The question was at which strain along [010] under uniaxial stress the volume per atom of ScNbO4 (Cmmm) would reach 12.59 Å³, within 0.02 Å³. Calculations with PET-OMat-S in UPET were used to answer it. No settings other than -1.5, 0, +1.5 and +3 % could be used for the runs.

A first run was made at 0 %. It gave 12.31 Å³.
Because stretching a crystal usually gives it more volume, and the value up to this point was too low, +3 % was taken as the next setting. It yielded 12.59 Å³.
It fell within the tolerance, so the search stopped at this point.